Target: a work function of 3.37 eV for CaMnSi (P4/nmm), within 0.03 eV, to be reached by adjusting the thickness of a film with (100) faces. Runs use LDA in VASP. These calculations use structures previously relaxed with PBE. Runs are possible only at 3.9, 5.9, 7.9 and 9.8 Å.

At 9.8 Å the result is 3.61 eV. First run at an end of the range: too high. Remaining settings all lie on one side, and 5.9 Å is next, with 3.36 eV. The search ends with this run, as the result lies within the tolerance.